Target: a band gap of 1.982 eV, within 0.100 eV. Candidates: 12 crystals that contain titanium. Method: PBEsol in GPAW, one calculation at a time.

From earlier calculations, the mean nearest-neighbour distance is known for every candidate. It is listed below.

| candidate | structure | mean nearest-neighbour distance (Å) |
|---|---|---|
| Ba3ZrTi2O9 | P4/mmm | 2.163 |
| Ca2TiGeN4 | I-4 | 2.018 |
| TiCu | WC type | 2.655 |
| NaLaTi2O6 | P4/mmm | 2.079 |
| LuScTi2O7 | C2 | 1.884 |
| TiSiGe | Fdd2 | 2.572 |
| Ba2TiMnO6 | Fm-3m | 2.114 |
| Ba3TiSn2O9 | P4/mmm | 2.185 |
| HfTi2 | P-6m2 | 2.757 |
| HfTiF6 | Fm-3m | 2.022 |
| Ti2SnPb3O9 | Cm | 2.025 |
| Ti2Si | Fd-3m | 2.476 |

For crystals that contain titanium, a larger mean nearest-neighbour distance mostly goes with a smaller band gap. We use this to pick the next candidate.

1. The first candidate is LuScTi2O7. Its band gap comes out at 3.667 eV.
2. The result is above the target. So the next pick is Ba3TiSn2O9, with a larger mean nearest-neighbour distance of 2.185 Å. It gives 1.563 eV.
3. Linear estimate from the last two results: a mean nearest-neighbour distance of about 2.125 Å. The nearest remaining candidate is Ba2TiMnO6 (2.114 Å). Result: 0.910 eV.
4. With Ba2TiMnO6 the result got worse, not better. So the mean nearest-neighbour distance is not the whole story. The search continues. Since the result is too low, the next candidate has a smaller mean nearest-neighbour distance. This is Ca2TiGeN4, with 2.018 Å. Its result: 2.776 eV.
5. Draw a straight line through the last two results. The target falls at a mean nearest-neighbour distance of roughly 2.059 Å. Next: NaLaTi2O6, with 2.079 Å. It gives 1.959 eV.

This is the crystal that was sought.